For Ag (fcc), the task is to tune the pressure until the mean nearest-neighbour distance is 2.843 Å to within 0.003 Å. The calculations were done with PET-OMAD-S in UPET. Only 0, 3, 6 and 9 GPa are available as settings for the runs, so intermediate values can't be checked directly.

At 0 GPa, the first calculation comes out at 2.863 Å. The current value is too high, and pressure usually brings the atoms closer together. That makes 6 GPa the sensible next step. It gave 2.821 Å.

A straight line through the last two runs hits the target at about 2.9 GPa. The nearest setting available is 3 GPa, which gives 2.841 Å. That's within the tolerance, so the search is done.

Here are all the runs described above, in the order I ran them:

```
pressure (GPa)  mean nearest-neighbour distance (Å)
0                                             2.863
6                                             2.821
3                                             2.841
```